At which biaxial strain in the (001) plane does the in-plane stress of W3Mo (Fm-3m) reach −6.63 GPa, within 1.00 GPa? Calculations with PBEsol in Quantum ESPRESSO answer this. We can compute results at -2, -1, +1 and +2 %, and at no other setting.

A first run at +1 % gives 5.55 GPa. The value so far is too high. It is known that more stretching needs more tensile stress. The next run therefore used −2 % and gave −12.88 GPa.

By a linear estimate from the last two runs, the target lies near −1.0 %. The closest setting is −1 %. Its result is −6.17 GPa. This is close enough to the target of −6.63 GPa. The search stops here.